This entry determines, by HSE06 calculations in the unnamed code, the biaxial strain in the (110) plane at which TaC (rock salt) attains a mean nearest-neighbour distance of 2.224 Å within 0.002 Å. For this question I am restricted to runs at -1.5, -1, -0.5 and 0 %.

I start at −0.5 % and obtain 2.214 Å. Because stretching a crystal usually moves its atoms apart, a value that is too low tells me which side to search. I choose 0 % and obtain 2.225 Å. This result lies close enough to 2.224 Å, and the search ends after two runs.